We have 14 crystals of space group R3m to choose from. We want one with a formation energy of 0.29 eV/atom, give or take 0.02 eV/atom. Each candidate is calculated in turn with vdW-DF-C09 in SIESTA. First, the volume per atom of every candidate. Earlier calculations give these values:

```json
[
  {"candidate": "SnPb4TeSe4", "volume per atom (Å³)": 29.71},
  {"candidate": "In7As3P4", "volume per atom (Å³)": 27.23},
  {"candidate": "Sb2Te2Se", "volume per atom (Å³)": 30.63},
  {"candidate": "SiPbSb2", "volume per atom (Å³)": 34.65},
  {"candidate": "GaIn4As3P2", "volume per atom (Å³)": 26.67},
  {"candidate": "BaTiO3", "volume per atom (Å³)": 12.74},
  {"candidate": "Ga7As3P4", "volume per atom (Å³)": 21.80},
  {"candidate": "Ga2In2Sb3As", "volume per atom (Å³)": 30.88},
  {"candidate": "Ga8SbAs2P5", "volume per atom (Å³)": 22.31},
  {"candidate": "Al7As3P4", "volume per atom (Å³)": 21.94},
  {"candidate": "GeSb2Se4", "volume per atom (Å³)": 25.92},
  {"candidate": "SiGe4SnN8", "volume per atom (Å³)": 10.55},
  {"candidate": "Pt4Si3Ge", "volume per atom (Å³)": 15.34},
  {"candidate": "GeBi2Te3Se", "volume per atom (Å³)": 30.98}
]
```

Earlier results give us a rule of thumb for crystals of space group R3m. When the volume per atom is larger, the formation energy is mostly higher too. This guides which candidate we try. Our first calculation is for GaIn4As3P2. It gives −0.20 eV/atom. That is too low. So next we pick a crystal with a larger volume per atom: Sb2Te2Se, at 30.63 Å³. It gives −0.18 eV/atom. This is too low, so we go to a crystal with a larger volume per atom. That is SiPbSb2, with 34.65 Å³. Its result is 0.30 eV/atom. It meets the target within the tolerance. We have found our crystal.